This search looks for a formation energy of -0.560 eV/atom, within 0.040 eV/atom, among 12 crystals that contain silver. Each candidate is calculated in turn, using PBEsol in Quantum ESPRESSO.

Candidates and their known mean atomic mass:

```
candidate	structure	mean atomic mass (u)
AlCu2Ag	Imm2	65.49
MgAg2GeS4	Aem2	55.11
InFe4AgO8	F-43m	41.00
RbCuAgBr4	P4/nmm	82.36
Cd3Cu7Ag2	P-4m2	83.15
LiNi3AgSnO8	R3m	38.40
NbAgP2	R-3m	65.68
CdAg	WC type	110.14
ScAgO2	R-3m	46.21
CuAgO	Cmme	62.47
AlAgTe2	I-42d	97.51
MgAg2Au	Heusler	109.25
```

Among crystals that contain silver, a higher mean atomic mass mostly goes with a higher formation energy. Earlier results show this, and the search uses it.

Candidate 1 is Cd3Cu7Ag2, with a result of 0.070 eV/atom.

Too high. We pick a candidate with a lower mean atomic mass, CuAgO (62.47 u). The result is -0.246 eV/atom.

A straight line through the last two results points to a mean atomic mass of about 41.92 u. So InFe4AgO8, with 41.00 u, is next. This gives -1.090 eV/atom.

Linear estimate: a mean atomic mass of about 54.48 u. Nearest remaining candidate: MgAg2GeS4 (55.11 u). Result: -0.540 eV/atom.

This is the crystal the search looked for.